This section looks at the density of FeNi3 (Cu3Au type). We look for the biaxial strain in the (111) plane where it equals 8.35 g/cm³, within 0.03 g/cm³. All runs use r2SCAN in the unnamed plane-wave code. The runs are limited to 0, +1.5, +3 and +4.5 %.

At 0 %, the first run gives 8.88 g/cm³. The value so far is too high. We know that stretching a crystal usually lowers its density. So the next run used +1.5 %. It gave 8.69 g/cm³.

A straight line through the last two runs reaches the target at about +4.2 %. The nearest setting we can use is +4.5 %. It gives 8.33 g/cm³. This is within the tolerance of the target, so the search ends.